Tuning the band gap of SiO2 (P3_121) by share of Si replaced by Ti

For SiO2 (P3_121), we need the share of Si replaced by Ti at which its band gap comes to 3.63 eV within 0.10 eV. We find it with PBEsol runs in Quantum ESPRESSO. Only the settings 0, 33.3, 66.7 and 100 % are available for runs.

First, at 100 %: 3.43 eV. Since the opening run used a limiting setting and its value was too low, only one side is left to try. Running 66.7 % next gives 3.68 eV. The target of 3.63 eV is thus met within the tolerance after two runs.